One candidate at a time, PET-OMat-S+D3(BJ) calculations in UPET give the maximum zone-centre phonon frequency without LO shift of 11 crystals that contain arsenic, until one reaches 815.1 cm⁻¹ within 9.0 cm⁻¹. The table lists the bulk modulus of the candidates, taken from earlier calculations.

```
candidate           bulk modulus (GPa)
B3AsP2 (Imm2)                    149.5
In2AsP (P3m1)                     57.6
TaAsBr8 (P2/m)                    15.3
Cd2AsI (R3m)                      25.6
GaAlAs2 (R3m)                     69.8
In8As5P3 (Pm)                     56.8
GaIn2SbAs2 (Cm)                   51.8
Al2Ga4As3P3 (P3m1)                74.4
Rb4CdAsP (R3m)                    14.5
Al4AsP3 (P-4m2)                   83.9
Al7Sb3As3P (P1)                   66.2
```

The choice is guided by earlier results for crystals that contain arsenic: where the bulk modulus is higher, the maximum zone-centre phonon frequency without LO shift is mostly higher as well.

1. In8As5P3 comes first and gives 313.5 cm⁻¹.
2. The result is too low. Next is Al4AsP3, whose bulk modulus is higher (83.9 GPa), giving 468.0 cm⁻¹.
3. A linear estimate from the last two results gives a bulk modulus of about 144.8 GPa. The closest remaining candidate, B3AsP2 at 149.5 GPa, yields 810.3 cm⁻¹.

This is within tolerance of the target, 815.1 cm⁻¹, so this crystal is the one sought. The search took three runs.